The question here is at which biaxial strain in the (0001) plane the strain normal to the plane of Al3GaSb4 (R3m) comes within 0.07 % of 0.76 %. I answered it with PET-OMat-S calculations in UPET. Calculations are possible at -1.5, -0.75, +0.75 and +1.5 % only, and at no other setting.

My first run was at -0.75 %, and the result is 0.38 %.

So far the value is too low. Since a crystal that is stretched in a plane usually gets thinner across it, I moved to -1.5 %, which gives 0.76 %. The result meets the target of 0.76 % within the tolerance, so the search ends after two runs.